Task: among 11 crystals of space group R-3m that contain aluminium, find one whose Young's modulus is 150.22 GPa, within 5.00 GPa. The Young's modulus comes from MACE-MPA-0 calculations in MACE 0.3.16, done one at a time.

Earlier calculations give the formation energy for each candidate, as listed below.

| candidate | formation energy (eV/atom) |
|---|---|
| Al3In2N5 | -0.5350 |
| AlRe3 | 0.0876 |
| YAlN2 | -1.2799 |
| AlNiCu2 | -0.0109 |
| Al4NiRu | -0.3959 |
| Al3Cu4 | -0.0092 |
| TiNbAl3Co3 | -0.2369 |
| Hf2Al3Ir | -0.7026 |
| Nb3Al | -0.1476 |
| ScZn2Al3O8 | -2.8047 |
| Zn2Al3InO8 | -2.4472 |

For crystals of space group R-3m that contain aluminium, earlier results show that the Young's modulus is mostly lower where the formation energy is higher. This helps in choosing which candidate to try.

The first candidate is YAlN2. Its Young's modulus comes out as 235.20 GPa. Since the value is too high, Al3Cu4 is chosen next for its higher formation energy, -0.0092 eV/atom. It gives 99.23 GPa. The last two results, on a straight line, point to a formation energy of about -0.4857 eV/atom. Among those left, Al3In2N5 is closest with -0.5350 eV/atom. Its result is 327.08 GPa. By a linear estimate from the last two results, the target lies near a formation energy of -0.1269 eV/atom. The closest candidate left is Nb3Al (-0.1476 eV/atom). It gives 150.76 GPa. This crystal is the one that was looked for, and the search ends after four runs.